Which of 10 crystals of space group R3 has a formation energy of -0.46 eV/atom, within 0.10 eV/atom? The formation energy is calculated for one candidate at a time with r2SCAN in VASP. Previous calculations supply the mean nearest-neighbour distance for all candidates. They are listed below.

| candidate | mean nearest-neighbour distance (Å) |
|---|---|
| LuAl2GaO6 | 1.92 |
| ScGa3O6 | 1.95 |
| Co3IrSi3Ge | 2.34 |
| ScIn3O6 | 2.11 |
| ScAl3O6 | 1.88 |
| InCuSn2O6 | 2.05 |
| AlGa5N6 | 1.92 |
| LiTi2BiO6 | 1.94 |
| Co3IrSi4 | 2.32 |
| Li7VO6 | 1.88 |

Earlier work on crystals of space group R3 shows a common tendency. Those with the larger mean nearest-neighbour distance mostly also have the higher formation energy. The next candidate is chosen with this in mind. We begin with ScIn3O6, which gives -2.35 eV/atom. This is too low, so a crystal with a larger mean nearest-neighbour distance comes next. It is Co3IrSi3Ge, with a mean nearest-neighbour distance of 2.34 Å, and it gives -0.39 eV/atom. This lies within the tolerance. This crystal is the one that was sought.